For CdTe (zinc blende) I looked for the biaxial strain in the (001) plane that gives an in-plane stress of 0.39 GPa, accepting a deviation of up to 0.09 GPa. The calculations were done with Stillinger-Weber in LAMMPS. The settings open to me are -2, -1, +1 and +2 %. Nothing in between can be run.

At -1 % the result is -0.48 GPa.
Status: the value is too low. From physics, more stretching needs more tensile stress. I therefore ran +1 % next, which returned 0.45 GPa.
That meets the target within tolerance. I ended the search after two runs.
Exactly 0.39 GPa would need about +0.87 %, interpolated between the runs.